We look for a crystal with a mean nearest-neighbour distance of 2.6456 Å, give or take 0.0300 Å, among 12 crystals of two elements. The mean nearest-neighbour distance is computed for one candidate after another, with rSCAN in VASP 6.6.1. We already have the mean atomic mass for all candidates, as listed below.

```
candidate	mean atomic mass (u)
BiSb (R3m)	165
MgSe (NiAs type)	52
MgO (zinc blende)	20
Ge3N4 (P6_3/m)	39
NiSb (zinc blende)	90
SiC (zinc blende)	20
Si5Sn (Cmc2_1)	43
GaSb (zinc blende)	96
CoSi2 (fluorite)	38
Gd2O3 (P-3m1)	72
ZnTe (wurtzite)	96
GaN (rock salt)	42
```

Past results for crystals of two elements point the way: a higher mean atomic mass has mostly come with a larger mean nearest-neighbour distance, and the choice follows from that.

We start with Ge3N4, which gives a mean nearest-neighbour distance of 1.8331 Å. That is too low, so a crystal with a higher mean atomic mass is next: BiSb, whose mean atomic mass is 165 u. It gives 3.0087 Å. The value lies above the target, and GaSb, whose mean atomic mass of 96 u is lower, is tried next. The result is 2.6565 Å. With that, the crystal we were after is found, after three runs.